We want to find the pressure at which W2Te3Se (P-3m1) has a minimum direct gap of 0.70 eV, within 0.01 eV. The runs are done with PBE+D3(BJ), using VASP. The calculations are limited to a fixed set of settings, namely 0, 1, 2 and 4 GPa, and no values in between are available.

We begin at 0 GPa and obtain 0.66 eV.

The first run used a setting at one end of the available range, and its value came out too low. Only settings on one side remain, so the next run uses 1 GPa. It gives 0.70 eV.

With this the target of 0.70 eV is reached within the tolerance, and the search ends after two runs.